## Determination of the pressure at which Mn3RhN (Pm-3m) attains a given mean nearest-neighbour distance

At what pressure does the mean nearest-neighbour distance of Mn3RhN (Pm-3m) come to 2.020 Å? A result within 0.001 Å is accepted, and each run is made with PBE+rVV10L in VASP 6.6.1. The settings at which a calculation may be performed are restricted to 0, 3, 6 and 12 GPa.

The search is begun at 0 GPa, where 2.027 Å is found.

It is known that pressure usually brings the atoms closer together. With the current value too high, the setting is therefore moved to 3 GPa, and 2.020 Å is obtained.

The target of 2.020 Å is thus met within the tolerance, and the search is complete after two runs.